# Finding the pressure that gives Nb6PbS16 (Amm2) a chosen volume per atom

The question is this. At which pressure does the volume per atom of Nb6PbS16 (Amm2) reach 22.635 Å³, within 0.080 Å³? We answer it with calculations using r2SCAN in the unnamed plane-wave code. The available settings are limited to 0, 1, 2 and 4 GPa. Other settings cannot be computed.

A first calculation at 0 GPa gives 23.065 Å³. Here the result is too high. Since pressure lowers the volume per atom, we can tell where to look rather than guess. The next run uses 2 GPa, and it yields 22.113 Å³.

The last two runs define a straight line. It meets the target at about 0.9 GPa, so we take the nearest setting, 1 GPa. The result is 22.632 Å³. We are now within the tolerance, and the search is complete.

The following table sums up the runs. They are listed in the same order as they were performed.

| pressure (GPa) | volume per atom (Å³) |
|---|---|
| 0 | 23.065 |
| 2 | 22.113 |
| 1 | 22.632 |